The question is at which strain along [001] under uniaxial stress the mean nearest-neighbour distance of Sr2TiSnO6 (I4/m) reaches 2.087 Å, within 0.001 Å. I answered it with PBEsol calculations in VASP. The settings available are -1.6, -0.8, 0, +0.8 and +1.6 %. No other values can be run.

The run at 0 % is the starting point, and it yields 2.092 Å. At this point the result is too high. The physics helps here: stretching a crystal usually moves its atoms apart. So -1.6 % is the sensible next step, and it returns 2.082 Å.

A linear estimate from the last two runs says about -0.80 %. So the next run is at -0.8 %, the nearest available, giving 2.087 Å. The result is within the tolerance around the target, which ends the search after three runs.